Worked exercise: searching crystals of three elements for a given volume per atom

We are given 12 crystals of three elements. We look for one whose volume per atom equals 7.8 Å³ to within 0.9 Å³. Each candidate is calculated separately with PBEsol in GPAW.

The table below gives the known mean atomic mass of every candidate.

<table>
<tr><th>candidate</th><th>structure</th><th>mean atomic mass (u)</th></tr>
<tr><td>SrNiO2</td><td>P4/mmm</td><td>44.58</td></tr>
<tr><td>FeNiB2</td><td>P2_1/m</td><td>34.04</td></tr>
<tr><td>YGaTl</td><td>P-62m</td><td>121.00</td></tr>
<tr><td>SrSn2Sb2</td><td>P-3m1</td><td>113.71</td></tr>
<tr><td>Rb4HCl3</td><td>P4/mmm</td><td>56.15</td></tr>
<tr><td>TiCoAs</td><td>half-Heusler</td><td>60.57</td></tr>
<tr><td>Zr4Co7Ge6</td><td>Im-3m</td><td>71.37</td></tr>
<tr><td>TiAg2Au</td><td>P4/mmm</td><td>115.14</td></tr>
<tr><td>Nb6AlGa</td><td>Pm-3</td><td>81.77</td></tr>
<tr><td>BaGaSn4</td><td>P3m1</td><td>113.65</td></tr>
<tr><td>ZrTi3N4</td><td>Pm-3m</td><td>36.36</td></tr>
<tr><td>LiAlGe</td><td>half-Heusler</td><td>35.52</td></tr>
</table>

Earlier results give us a guide for crystals of three elements. The mean atomic mass and the volume per atom mostly rise together in them. So a higher mean atomic mass points to a larger volume per atom. The search begins with Rb4HCl3, which gives 33.4 Å³. We are above the target. We therefore move to a lower mean atomic mass. The candidate LiAlGe has 35.52 u and gives 17.8 Å³. Too high. Next comes FeNiB2, with a lower mean atomic mass of 34.04 u. It yields 7.7 Å³. The result agrees with the target 7.8 Å³ within the tolerance. The search ends with this crystal after three runs.